A target Fermi velocity among crystals of space group R-3m

The task is to find which of 13 crystals of space group R-3m has a Fermi velocity of 15.863 ×10⁵ m/s, within 0.400 ×10⁵ m/s. The Fermi velocity is calculated with PBE in VASP, one candidate at a time. Earlier calculations give the mean nearest-neighbour distance of every candidate. These values are collected in the following table.

| candidate | mean nearest-neighbour distance (Å) |
|---|---|
| Ag | 2.91 |
| Cd2SbBr | 3.02 |
| Cd2SbCl | 2.98 |
| AuPt | 2.85 |
| TaVB2 | 2.20 |
| EuZnS2 | 2.70 |
| MnCuTe2 | 2.80 |
| InCd | 3.25 |
| GaInP2 | 2.64 |
| ScNb | 3.06 |
| Cd2SbI | 3.06 |
| TaNbB2 | 2.30 |
| MgSiAs2 | 2.62 |

Among crystals of space group R-3m, a larger mean nearest-neighbour distance has mostly gone together with a higher Fermi velocity in earlier results, and the search makes use of this.

The search starts with TaNbB2. Its Fermi velocity is 5.921 ×10⁵ m/s.

The result lies below the target. We therefore turn to a crystal with a larger mean nearest-neighbour distance, namely ScNb (3.06 Å), and obtain 3.891 ×10⁵ m/s.

Contrary to the rule of thumb, ScNb lies further from the target. Evidently the mean nearest-neighbour distance is not the whole story, and we continue. To bring the value up, we move to a larger mean nearest-neighbour distance and take InCd, at 3.25 Å. The calculation gives 15.619 ×10⁵ m/s.

Its result lies within the tolerance of the target, so this is the crystal sought, found after three runs.